Calculations with SevenNet-l3i5 in SevenNet 0.13.0 were run to find the share of S replaced by Se that brought the lattice parameter b of PtSnS4 (single layer) to 6.175 Å within 0.010 Å. No runs could be made outside the settings 0, 37.5, 50, 87.5 and 100 %.

The first run, at 87.5 %, gave 6.405 Å. This was too high. With only one run, the direction was not yet known, so a second run was made at 100 %. It gave 6.439 Å. By linear estimate from the two latest runs, the target lay near 3 %. The next run used 0 % and gave 6.178 Å. That value lay within the tolerance, and the search was closed.